What we want is the pressure at which NaLi2Sb (Heusler) has a mean nearest-neighbour distance of 2.811 Å, give or take 0.008 Å. To find it, we run PBEsol calculations in GPAW 26.7.0. Here the choice is fixed in advance: a run is possible at 0, 2.5, 5 and 7.5 GPa and at no other setting.

Our first run is at 0 GPa, and it returns 2.935 Å.

So far the result is too high. We know that pressure usually brings the atoms closer together. That points us to 2.5 GPa, which comes out at 2.867 Å.

A linear estimate from the last two runs points to about 4.6 GPa. Taking the nearest available setting, 5 GPa, we get 2.814 Å.

Close enough to 2.811 Å, and the search ends after three runs.